### Search over pressure for a target lattice parameter a in SnSiO4 (Pmmm)

This report covers a search for the pressure that gives SnSiO4 (Pmmm) a lattice parameter a of 2.951 Å within 0.002 Å, based on PBE calculations in VASP 6.6.1. The search is confined to 0, 5, 10 and 20 GPa, since runs are possible at these settings only.

At 0 GPa, the first calculation yields 2.972 Å. The result so far is too high, and pressure usually shortens the lattice parameters. On that basis the search continues with 5 GPa, which returns 2.961 Å. The last two runs, joined by a straight line, point to roughly 9.5 GPa. Run at 10 GPa: 2.950 Å. This agrees with the target within tolerance, which ends the search.